Among 8 crystals that contain scandium, we look for one whose shear modulus comes to 147.0 GPa within 2.0 GPa, calculating the shear modulus with PET-OMAD-S+D3(BJ) in UPET for one candidate after another. As a starting point, the following table lists the formation energy for each candidate, as known from earlier calculations.

\begin{tabular}{lr}
\hline
candidate & formation energy (eV/atom) \\
\hline
YScAl2N4 (R-3m) & -1.65 \\
Y2Sc4GaInN8 (Pm) & -1.59 \\
Y4ScInN6 (Cm) & -1.67 \\
ScInN2 (R-3m) & -1.06 \\
Sc6GaN7 (R-3m) & -1.95 \\
YSc3InN5 (Cm) & -1.69 \\
ScGa2In3N6 (C2/m) & -0.39 \\
ScB7N8 (Cm) & -1.21 \\
\hline
\end{tabular}

Earlier results for crystals that contain scandium show that those with a higher formation energy mostly have a lower shear modulus. This guides the choice among the candidates.

For the first candidate, ScB7N8, the shear modulus is found to be 80.2 GPa. As the last result is too low, we move to Sc6GaN7, whose formation energy is lower at -1.95 eV/atom, and obtain 145.8 GPa. The value lies within the tolerance, so this is the crystal the search was meant to find.